The question was at which biaxial strain in its plane the minimum direct gap of ZnCl2 (single layer) would come to 4.68 eV, with a tolerance of 0.01 eV. Calculations with PBEsol in ABINIT 10.8.3 were used to answer it. Calculations were possible only at -0.75, 0, +0.75 and +1.5 %, so the search was restricted to these settings.

The search began with a run at 0 % and a result of 4.65 eV. The value was below the target. Since a single run gave no direction, we tried +0.75 % next, which gave 4.62 eV. Drawing a straight line through the last two results gave about −0.75 % for the target. The run at −0.75 %, the nearest possible setting, gave 4.68 eV. The value fell within the tolerance around the target of 4.68 eV, which ended the search.